# A crystal with a chosen effective electron mass among crystals that contain sulfur

Among 8 crystals that contain sulfur, one with an effective electron mass of 0.189 mₑ is sought. The tolerance is 0.010 mₑ. Candidates are calculated one after the other with revTPSS in VASP. Before these calculations, the structures had been relaxed with PBE. For each candidate, the band gap is known from previous calculations. The table collects these values.

| candidate | structure | band gap (eV) |
|---|---|---|
| Rb4SeS4 | P-43m | 1.5 |
| Li4SeS | R-3m | 3.1 |
| Cd3TeSeS | Imm2 | 0.6 |
| Pb6Se5S | Cm | 1.3 |
| Sn4SeS7 | R3m | 1.1 |
| BaCa7Zn4S12 | Pm | 2.4 |
| LiInS2 | R3m | 0.9 |
| BaZn4Pb7S12 | Pm | 1.4 |

Earlier results for crystals that contain sulfur show a trend. Those with a larger band gap mostly have a larger effective electron mass. This guides the choice. The rule applies only to crystals that contain sulfur.

The opening candidate is Cd3TeSeS, with a result of 0.076 mₑ. Too low. The next pick is LiInS2, whose band gap is larger, at 0.9 eV. The result is 0.195 mₑ. This crystal is the one sought. The search ends.